The search concerns 13 crystals that contain gallium. The aim is to find one with a band gap of 2.2 eV ± 0.1 eV, calculating the candidates one at a time with r2SCAN+rVV10 in VASP. The structures used here are those obtained by relaxation with PBE.

Known values of mean atomic mass for the candidates are listed below.

```
candidate   structure  mean atomic mass (u)
GaIn2Sb2As       Imm2                 103.0
GaIn2As3        I-4m2                  87.4
LuGaO3           C2/m                  58.5
Al3GaIn4N8         Pm                  45.1
GaIn2Sb2P        Imm2                  95.6
Ga3Sb2P         I-4m2                  80.6
Al3GaAs2N2       Fmm2                  41.1
Al3GaAs2P2       Fmm2                  45.3
ScGaO3         I4/mcm                  32.5
LuAlGaN3         Imm2                  52.3
GaIn4P5         I-4m2                  68.4
AlGa2P2N         Imm2                  40.4
GaIn2Sb2N        Imm2                  92.8
```

The choice is guided by earlier results for crystals that contain gallium. In these, a higher mean atomic mass mostly accompanies a smaller band gap.

GaIn2Sb2P is calculated first and gives a band gap of 0.0 eV. Since the value is too low, the search moves to a lower mean atomic mass. LuAlGaN3, with 52.3 u, gives 2.2 eV. The search is complete. This crystal is the one that was looked for.